In this exercise I search 11 crystals of space group P-3m1 that contain selenium for a density of 5.965 g/cm³, within 0.090 g/cm³, calculating one candidate at a time with LDA in VASP 6.6.1. Below is the mean atomic mass of all candidates, known before the search.

| candidate | mean atomic mass (u) |
|---|---|
| TiNbPb2Se6 | 102.9 |
| ZnPt2Se3 | 115.4 |
| GaInSe2 | 85.6 |
| LiGaSe2 | 58.7 |
| Ce2ZrSe6 | 93.9 |
| Al2TeSe | 65.1 |
| Ba2TiNbSe6 | 88.9 |
| Sr2TiNbSe6 | 79.0 |
| Ca2TiNbSe6 | 69.5 |
| Ge3SeS2 | 60.2 |
| Ge3Te2Se | 92.0 |

For crystals of space group P-3m1 that contain selenium, a higher mean atomic mass has mostly gone with a higher density in earlier results, and this guides my choice.

1. The first candidate is Ge3Te2Se, and its density comes out as 6.417 g/cm³.
2. I need a lower value, so I go to a crystal with a lower mean atomic mass. For GaInSe2, with 85.6 u, I get 5.528 g/cm³.
3. I draw a straight line through the last two points and read off a mean atomic mass of about 88.7 u. Among those left, Ba2TiNbSe6 (88.9 u) is nearest, and I get 6.021 g/cm³.

That fits 5.965 g/cm³ within the tolerance, and the search ends after three runs.